Searching crystals of three elements for a target longitudinal speed of sound

Which of 9 crystals of three elements has a longitudinal speed of sound of 3.64 km/s, within 0.10 km/s? We calculate the longitudinal speed of sound for one candidate at a time, with PBE in VASP 6.6.1.

The mean nearest-neighbour distance of every candidate is already known from earlier calculations. Here they are.

```
candidate  structure  mean nearest-neighbour distance (Å)
LaAsO4      I4_1/amd                                1.849
Cd3Se2S        I-4m2                                2.633
Ca2RuH6        Fm-3m                                1.900
Mo2AsP        Pmn2_1                                2.488
Al4SbAs3       P-43m                                2.523
GaIn3P4        P-43m                                2.477
ScH2F         P4/mmm                                1.969
GaAl3N4        P-43m                                1.914
HgAl2Se4      spinel                                2.607
```

Among crystals of three elements, a larger mean nearest-neighbour distance mostly goes with a lower longitudinal speed of sound, according to earlier results. The search uses this to pick the next candidate. We start with GaIn3P4. The result is 4.95 km/s. The result is above the target. We turn to a crystal with a larger mean nearest-neighbour distance: HgAl2Se4, at 2.607 Å. Its result is 4.08 km/s. Too high. Cd3Se2S has a larger mean nearest-neighbour distance, namely 2.633 Å, so it comes next. It gives 3.66 km/s. The result is within the tolerance of the target value. This crystal is the answer.